We have 11 crystals of space group P3m1 and want one whose transverse speed of sound is 2.2 km/s, give or take 0.1 km/s. We calculate the transverse speed of sound for one candidate after another with PET-MAD-S 1.6 in UPET. Earlier calculations tell us the volume per atom of all the candidates. Let us write them down.

```
candidate	volume per atom (Å³)
Hf2TaSi3C6	12.787
Mg5HgTe3S3	28.437
Ru3SiGe4	17.625
TaNb2Si3C6	12.260
AlGaSbP	24.770
GaIn5Sb6	33.982
YZnAgP2	19.383
AlGa2AsP2	21.169
Hg4TeSeS2	29.271
Sc2GaN3	13.334
CuAuSnBi	22.082
```

For crystals of space group P3m1, earlier results tell us something useful: when the volume per atom is larger, the transverse speed of sound is mostly lower. So we let the volume per atom steer the search.

We try Hf2TaSi3C6 first and find 3.4 km/s. That lands too high. We choose CuAuSnBi, which has a larger volume per atom of 22.082 Å³, and get 1.5 km/s. A straight line through the last two results puts the target at a volume per atom of about 18.658 Å³. Of the crystals left, YZnAgP2 comes nearest, at 19.383 Å³, and gives 1.8 km/s. If we draw a straight line through the last two points, the target sits near a volume per atom of 15.784 Å³. The closest remaining candidate is Ru3SiGe4, at 17.625 Å³, and it gives 2.2 km/s. Here we find it: this is the crystal we are after.